Using PBEsol in VASP, we calculate the formation energy of 9 crystals that contain cadmium one after the other until one reaches -2.5270 eV/atom within 0.0400 eV/atom.

For every candidate the mean atomic mass is already known. The table gives it.

| candidate | structure | mean atomic mass (u) |
|---|---|---|
| CdPt3O6 | Cmmm | 79.36 |
| Cd2Pd | I4/mcm | 110.41 |
| Zn2CdCo6Si3 | Cmmm | 56.75 |
| ZnCd3Te3Se | Amm2 | 108.05 |
| CdSnO2 | Cm | 65.78 |
| K2SrCdSb2 | Pmc2_1 | 86.96 |
| Mg2Cd4Te3Se3 | P3m1 | 93.16 |
| ZrCdO3 | R-3 | 50.33 |
| CdPb4Se5 | I4/mmm | 133.61 |

Within crystals that contain cadmium, a crystal with a higher mean atomic mass mostly also has a higher formation energy, according to earlier results. The choice of the next candidate rests on this.

The first candidate is Mg2Cd4Te3Se3, and its formation energy comes out as -0.6308 eV/atom. This result is too high, so we turn to a crystal with a lower mean atomic mass: ZrCdO3, whose mean atomic mass is 50.33 u. It gives -2.5280 eV/atom. Here the result agrees with the target of -2.5270 eV/atom, which identifies this crystal as the one sought.